# Determination of the share of Na replaced by Li yielding a specified Young's modulus for NaBr (rock salt)

The question is at which share of Na replaced by Li the Young's modulus of NaBr (rock salt) comes to 41.37 GPa, within 0.80 GPa. It was answered by calculations with PBEsol using Quantum ESPRESSO 7.5. Results can be obtained at 0, 25, 50, 75 and 100 %, and at no other settings.

The first run, at 100 %, gave 46.92 GPa. Since the first run, at the outermost setting, gave too high a value, only one direction was left open. Accordingly, 75 % was examined next, and 40.94 GPa was obtained. This result is within the tolerance, so the search was concluded. By interpolation between the runs, a value of exactly 41.37 GPa would be reached at about 76.8 %.